Finding the strain along [1-100] under uniaxial stress that gives CaMg9Co2 (P6/mmm) a chosen transverse strain

Task: find the strain along [1-100] under uniaxial stress at which CaMg9Co2 (P6/mmm) has a transverse strain of −0.431 %, give or take 0.070 %. Each run uses PBE in SIESTA. The available settings are -1.6, -0.8, +0.8 and +1.6 %. No others can be run.

We start at +1.6 %. The result is −0.753 %. The current value is too low. It is known that a crystal that is stretched in one direction usually shrinks across it. This points towards +0.8 %, which gives −0.419 %. The result falls within the tolerance. No further runs are needed. An interpolation between the runs puts the exact value of −0.431 % at roughly +0.829 %.